Which of 9 crystals of space group Cmme has a volume per atom of 12.5 Å³, within 0.2 Å³? Volume per atom is calculated for one candidate at a time with PBE+U in VASP.

The candidates and their known mean atomic mass:

| candidate | mean atomic mass (u) |
|---|---|
| K2VCoF8 | 28.3 |
| LaCoSi2O7 | 33.3 |
| CaVB3O7 | 19.6 |
| LaVSn2O7 | 49.0 |
| MgVB3O7 | 18.3 |
| MgGa3CoO7 | 33.7 |
| LaMnGe2O7 | 41.0 |
| YCoGe2O7 | 36.8 |
| SrVB3O7 | 23.6 |

Earlier results for crystals of space group Cmme show that those with a higher mean atomic mass mostly have a larger volume per atom. This guides the choice of candidates.

First calculated: LaVSn2O7, with a volume per atom of 13.4 Å³. The value is too high. YCoGe2O7, whose mean atomic mass is lower at 36.8 u, is calculated next and gives 11.4 Å³. Fitting a straight line to the last two points gives a mean atomic mass of about 43.5 u. LaMnGe2O7, at 41.0 u, is the nearest match left. It yields 12.6 Å³. This crystal is the one that was looked for.